To find a maximum atomic spin moment of 1.4 μB within 0.1 μB among 8 sheets that contain sulfur, candidates are calculated one at a time with PBE in CP2K 2026.2. Previously calculated mean nearest-neighbour distances of the candidates are given in the table below.

\begin{tabular}{lr}
\hline
candidate & mean nearest-neighbour distance (Å) \\
\hline
NbVS4 & 2.40 \\
VW2SeS5 & 2.40 \\
CrPS4 & 2.11 \\
Cr2AsPS8 & 2.18 \\
VSnS4 & 2.44 \\
VTeS & 2.49 \\
CrAsS4 & 2.25 \\
CrS2 & 2.36 \\
\hline
\end{tabular}

Since earlier results for sheets that contain sulfur show that a larger mean nearest-neighbour distance mostly goes with a smaller maximum atomic spin moment, the choice follows this trend. For the first candidate, VSnS4, the maximum atomic spin moment is 1.1 μB. A smaller mean nearest-neighbour distance should raise the result, so NbVS4 (2.40 Å) is calculated next, giving 1.4 μB. This crystal matches the target of 1.4 μB within tolerance and is the one sought, found after two runs.